### Searching among crystals that contain gallium for a crystal with a chosen formation energy

The aim is to find which of 13 crystals that contain gallium has a formation energy of -0.46 eV/atom, within 0.03 eV/atom, calculating one candidate at a time with PET-MAD-S 1.6+D3(BJ) in UPET 0.3.1.

The mean atomic mass is already known for each candidate and is listed below.

```
candidate     structure  mean atomic mass (u)
GaIn7TeSe7         P3m1                    97
GaTlGe2Te2          R3m                   112
Ga4Te3Se          P-6m2                    93
Ga3In2N5             C2                    51
Al2Ga2As3P         Amm2                    56
GaInAs2              Cm                    84
Sc4AlGaIn2N8         Cm                    39
Al2Ga2As3N         Amm2                    54
Ga2HgS4            Ama2                    67
Al3GaIn2N6         P31m                    39
Ga2InSb3           P3m1                   103
Ga2TeSe          P6_3mc                    87
LiGaTe2           I-42d                    83
```

Among crystals that contain gallium, a higher mean atomic mass has mostly gone with a higher formation energy in earlier results, and the choice here follows this.

1. A first calculation on GaTlGe2Te2 yields -0.17 eV/atom.
2. Since the result is too high, Ga2TeSe is chosen next for its lower mean atomic mass of 87 u, and it gives -0.54 eV/atom.
3. From the last two results, a straight line points to a mean atomic mass of about 92 u. Closest to that is Ga4Te3Se, with 93 u, which gives -0.48 eV/atom.

With -0.48 eV/atom, Ga4Te3Se meets the target after three runs.